The task is to find the thickness of a film with (110) faces at which Li (bcc) has a work function of 2.902 eV, within 0.008 eV. The runs use BLYP in Quantum ESPRESSO 7.5. The calculations can be done at 7.3, 9.7, 12.1 and 14.6 Å and at no other setting.

Start at 14.6 Å. Result: 2.750 eV. A value that is too low at an end setting leaves one direction open. The search takes that direction. 12.1 Å gives 2.790 eV. Not far enough yet. Continuing in the same direction, the run at 9.7 Å gives 2.805 eV. Go further in the same direction. At 7.3 Å, the result is 2.905 eV. The target was 2.902 eV. This result is within the tolerance, so the search ends.

The table lists all runs described above, in the order they were made.

```
thickness (Å)  work function (eV)
14.6                        2.750
12.1                        2.790
9.7                         2.805
7.3                         2.905
```